Biaxial strain in its plane required for a target minimum direct gap in MoO3 (single layer)

Goal: a minimum direct gap of 2.88 eV for MoO3 (single layer), within 0.02 eV, set by biaxial strain in its plane. All runs are PBE calculations in VASP 6.6.1. Crystal structures were relaxed beforehand with PBEsol. Permitted settings for the runs are 0, +0.75, +1.5 and +2.25 %. Intermediate values are not available.

Run 1 is at 0 %: 2.56 eV. The opening run at the end of the available range fell short of the target. With one side excluded, +0.75 % is tried next. It gives 2.68 eV. A linear estimate from the last two runs puts the target at about +2.00 %. The run at +2.25 %, the closest setting, gives 2.89 eV. The result lies within the tolerance, and no further runs are needed.

The following table summarizes each run in the sequence in which it was carried out.

| strain (%) | minimum direct gap (eV) |
|---|---|
| 0 | 2.56 |
| 0.75 | 2.68 |
| 2.25 | 2.89 |